Our task is to find, among 13 point defects in crystals that contain selenium, a crystal whose change in volume per atom is -1.34 %, within 0.20 %. Each candidate is calculated in turn with r2SCAN+D3(BJ), using VASP.

Earlier calculations have already provided the distance to the site's neighbours for all candidates. They are collected in the following table.

```
candidate    crystal structure                      defect  mean distance to neighbours (Å)
W3MoTe4Se4                  Pm                      25% Br                           2.6093
Hf3Se5S                   P3m1  Br-doped, cell of 36 atoms                           2.7786
Al2TeSe                 P6_3mc  Sb-doped, cell of 32 atoms                           2.6127
TaMoSe4                  P-6m2  Cl-doped, cell of 24 atoms                           2.5783
TiSnSe4                   P3m1  As-doped, cell of 24 atoms                           2.5573
PtSeS                    P-3m1  Ga-doped, cell of 24 atoms                           2.5099
In4Se3S                   P3m1                    8.33% Br                           2.8718
ScAlSe3                   P3m1  Pb-doped, cell of 35 atoms                           2.8271
TiSn2Se6                 P-3m1                      25% In                           2.7221
TaSnSe2S2                   Pm  Sb-doped, cell of 24 atoms                           2.9256
NbMo3Se4S4                  Pm                      25% Sb                           2.9000
NbMo3Se8                 P-6m2   S-doped, cell of 36 atoms                           2.4114
ZrHf2Te2Se4               P3m1   P-doped, cell of 36 atoms                           2.5474
```

We let earlier results for point defects in crystals that contain selenium guide the choice. In those, a larger distance to the site's neighbours mostly came with a larger change in volume per atom. First we calculate Cl-doped TaMoSe4 and find -0.66 %. The result is above the target. We therefore try Ga-doped PtSeS, with a smaller distance to the site's neighbours of 2.5099 Å, and obtain -2.21 %. The last two results, joined by a straight line, reach the target at a distance to the site's neighbours of roughly 2.5483 Å. P-doped ZrHf2Te2Se4, with 2.5474 Å, is the nearest candidate left, and its result is -1.61 %. A linear estimate from the last two results points to a distance to the site's neighbours of about 2.5643 Å. Of those left, As-doped TiSnSe4 is nearest at 2.5573 Å. It gives -1.27 %. That is close enough to the target of -1.34 %, so this crystal is our answer.